Tuning the lattice parameter a of CaCO3 (Ama2) by pressure

At which pressure does the lattice parameter a of CaCO3 (Ama2) reach 8.5826 Å, within 0.0030 Å? Calculations with PBE in VASP answer this. Runs are possible only at the following settings: 0, 2.5, 5 and 10 GPa.

Starting at 0 GPa gives 8.5266 Å.

Because the first run, at the end of the range, already came out too low, the search moves to the remaining side and continues with 2.5 GPa: 8.5280 Å.

Not far enough yet. A run further on, at 5 GPa, yields 8.5452 Å.

Taking the last two runs as a straight line, the target falls at about 10.4 GPa. The closest setting available, 10 GPa, yields 8.5809 Å.

This is within the tolerance. The search is complete after four runs.

Each run described above appears in the following table, in chronological order.

| pressure (GPa) | a (Å) |
|---|---|
| 0 | 8.5266 |
| 2.5 | 8.5280 |
| 5 | 8.5452 |
| 10 | 8.5809 |